The question is at which biaxial strain in the (0001) plane the volume per atom of La2WO6 (R-3) reaches 21.09 Å³. A tolerance of 0.10 Å³ is allowed. Calculations with PBE in Quantum ESPRESSO answer it. The available settings are -1.5, 0, +1.5 and +3 %. No others can be used.

At 0 %, the first run yields 20.61 Å³. The value so far is too low. We know that stretching a crystal usually gives it more volume. The next setting is therefore +3 %. It gives 21.58 Å³. A linear estimate puts the target at about +1.5 %. The closest setting we can use is +1.5 %. This yields 21.15 Å³. This is close enough. The search is complete after three runs.